Using VASP with PBEsol, we go through 17 films with (100) faces, one at a time, to find an ionisation energy of 5.739 eV within 0.100 eV.

Earlier calculations give the band gap of each candidate, listed below.

```
candidate       crystal structure    film  band gap (eV)
Sc2InN3(100)                 C2/m  14.4 Å           0.28
Sc2GeTe4(100)               I-4m2   5.8 Å           0.67
Sr2ScVO6(100)                I4/m   8.3 Å           1.63
Zn5Se2S3(100)                  C2  13.0 Å           1.39
AlGa2As3(100)                Imm2   8.1 Å           0.97
Ga5As4P(100)                 Imm2   7.9 Å           0.96
AlGaInAs3(100)               Imm2   8.2 Å           0.90
Li3SbO4(100)               I4/mmm   6.2 Å           1.52
SnSiO4(100)                   I-4   8.0 Å           3.01
MgSiO3(100)                  C2/m  10.3 Å           3.18
SrCa2F6(100)               I4/mmm   7.8 Å           5.73
ScGaN2(100)                Pmn2_1   6.7 Å           2.41
Ca4As2O(100)               I4/mmm   9.0 Å           0.75
Hg5TeSe4(100)               I-4m2   4.4 Å           0.98
Cd4HgTe5(100)                 I-4  10.3 Å           0.98
Mg3Br4F2(100)              I4/mmm  15.4 Å           3.47
In2CuPS2(100)               I-4m2   4.0 Å           0.84
```

Earlier results for films with (100) faces show that those with a larger band gap mostly have a higher ionisation energy. We use this to guide the choice.

The first candidate is In2CuPS2(100), with an ionisation energy of 5.059 eV. We need to go up, so we try a larger band gap: Sr2ScVO6(100) at 1.63 eV, which gives 6.084 eV. Drawing a straight line through the two latest results suggests a band gap of about 1.36 eV. The closest remaining candidate is Zn5Se2S3(100) (1.39 eV), which gives 5.729 eV. This is close enough, so the search ends with this crystal after three runs.